## Looking through crystals that contain cobalt for a set value of density of states near the Fermi level

The question: which of 11 crystals that contain cobalt has a density of states near the Fermi level of 1.5 states/eV per atom, within 0.1 states/eV per atom? We calculate the density of states near the Fermi level with LDA (VWN) in FLEUR, one candidate at a time. Before these calculations, the crystal structures were relaxed with a different method, PBEsol.

The mean atomic mass is already known for every candidate, as listed below.

```
candidate          mean atomic mass (u)
Al2CoNi (Cm)                      42.90
YCo5 (P6/mmm)                     63.93
Co5Ni2Cu (P3m1)                   59.45
TiAlCoCu (P4mm)                   49.33
FeCo3 (Pmmm)                      58.16
CoNi3Si4 (R3)                     43.42
MnCoRu2 (P3m1)                    79.00
NbCo2Ni (P4/mmm)                  67.37
Co3Pt2 (C2/m)                    113.39
Co2Pd5Pt (P4/mmm)                105.63
Al2CoPt (P4/mmm)                  76.99
```

Among crystals that contain cobalt, a higher mean atomic mass mostly goes with a higher density of states near the Fermi level, according to earlier results. That helps us pick the next candidate. Starting with Co5Ni2Cu, we get 1.0 states/eV per atom. Too low, so we move to a higher mean atomic mass and try MnCoRu2 (79.00 u), which gives 1.2 states/eV per atom. Drawing a straight line through the two latest results, we expect the target near a mean atomic mass of 108.33 u. We take Co2Pd5Pt (105.63 u) and get 1.5 states/eV per atom. So this is the crystal we wanted, and the search ends here.